Setting the strain normal to the plane of ZnIn2Se4 (Aem2) by adjusting the biaxial strain in the (001) plane

At which biaxial strain in the (001) plane does the strain normal to the plane of ZnIn2Se4 (Aem2) reach -2.5 %, within 0.2 %? Calculations with PET-MAD-S 1.6 in UPET answer this. Runs are possible at -2.4, -1.2, +1.2 and +2.4 % and at no other setting.

Starting at -1.2 %, we obtain 1.2 %.

It is known that a crystal that is stretched in a plane usually gets thinner across it. Since the value so far is too high, this points the search toward +2.4 %, and that setting gives -2.5 %. This is within the tolerance of the target, so the search ends here.